### Search over pressure for a target lattice parameter b of In2Ge2O7 (C2/m)

The aim was to find the pressure at which the lattice parameter b of In2Ge2O7 (C2/m) reached 8.638 Å, within 0.020 Å. This was answered with SevenNet-l3i5 calculations in SevenNet 0.13.0. No runs were possible between or beyond the listed settings, which were 0, 2.5, 5, 7.5 and 10 GPa.

The run at 7.5 GPa came first and gave 8.728 Å. So far the value had been too high. It is known that pressure usually shortens the lattice parameters. On that basis 10 GPa was chosen next, and it gave 8.633 Å. The value lay within the tolerance, which ended the search.